# Selection of crystals that contain gallium by maximum zone-centre phonon frequency without LO shift

This entry searches 14 crystals that contain gallium for a maximum zone-centre phonon frequency without LO shift of 620.4 cm⁻¹, allowing a deviation of 20.0 cm⁻¹. Each candidate is calculated separately with MACE-MPA-0 in MACE. Listed below is the volume per atom of each candidate, as found in earlier calculations.

| candidate | volume per atom (Å³) |
|---|---|
| GaAlSb2 (R3m) | 29.9 |
| TaGaO4 (Pmc2_1) | 12.6 |
| La2AlGa3Ni2 (Cmmm) | 20.0 |
| GaPb2SbO6 (P4/mmm) | 13.2 |
| ScGaO3 (R32) | 11.0 |
| AlGaIn2O6 (R3) | 11.2 |
| GaInBSb3 (Cm) | 27.3 |
| GaSbP2 (P-4m2) | 24.7 |
| ScGaIn4N6 (C2/m) | 12.3 |
| Ga2Ni3Sb2 (C2/m) | 17.2 |
| LaY2GaO6 (P3m1) | 13.7 |
| GaInAsP (P3m1) | 25.2 |
| GaCo6PdN2 (P4/mmm) | 10.5 |
| Ta2AlGa (Cmmm) | 16.6 |

Earlier results for crystals that contain gallium show that those with a larger volume per atom mostly have a lower maximum zone-centre phonon frequency without LO shift. This guides the choice of candidates. The first candidate is LaY2GaO6, for which the maximum zone-centre phonon frequency without LO shift comes out as 560.3 cm⁻¹. Being too low, this result points to a crystal with a smaller volume per atom. The choice falls on ScGaO3 (11.0 Å³), which yields 628.0 cm⁻¹. This crystal therefore meets the requirement, and the search ends.